## MgSiP2 (I-42d): setting the transverse strain by strain along [001] under uniaxial stress

The goal is the strain along [001] under uniaxial stress at which MgSiP2 (I-42d) has a transverse strain of 0.61 %, to within 0.06 %. Runs use MACE-MPA-0 in MACE. Settings available for runs: -1.6, -0.8, +0.8 and +1.6 %. Intermediate values are not covered.

The first run, at +0.8 %, gives −0.27 %.

The current result is too low, and a crystal that is stretched in one direction usually shrinks across it. The search therefore moves to −0.8 % and obtains 0.28 %.

A linear estimate from the last two points puts the target near −1.76 %. We run at −1.6 %, the closest setting, and get 0.57 %.

The result lies within the tolerance, and the search ends after three runs.

The table below lists all runs described above, in the order in which they were made.

```
strain (%)	transverse strain (%)
0.8	-0.27
-0.8	0.28
-1.6	0.57
```